Here the strain along [001] under uniaxial stress serves as the setting to be tuned. The goal is a volume per atom of 28.704 Å³ for CdSe (zinc blende), within 0.006 Å³, as calculated with rSCAN in GPAW. Only the settings -2.4, -1.6, -0.8 and 0 % are accessible in the calculations.

The first run, at 0 %, gives 28.737 Å³. It is known that stretching a crystal usually gives it more volume. With the current value too high, this fixes the side on which the next setting lies. The run at -0.8 % gave 28.700 Å³. This value is within the tolerance. The search ends after two runs. Between the runs, the value 28.704 Å³ is crossed at about -0.714 %, according to interpolation.